Which biaxial strain in its plane brings the band gap of TlBr (single layer) to 3.88 eV, within 0.01 eV? The answer is sought with HSE06@PBE in GPAW. The geometries come from an earlier relaxation with PBE. Calculations are available only at the following settings: 0, +0.8, +1.6 and +3.2 %.

At 0 %, the result is 3.79 eV. Starting at an extreme setting gave a value below the target. The remaining candidates therefore all lie on one side, and +0.8 % is tried next. The result is 3.83 eV. From the last two runs, a linear estimate gives about +1.80 %. The closest available setting, +1.6 %, yields 3.87 eV. That falls within the tolerance, which ends the search. It took three runs in total.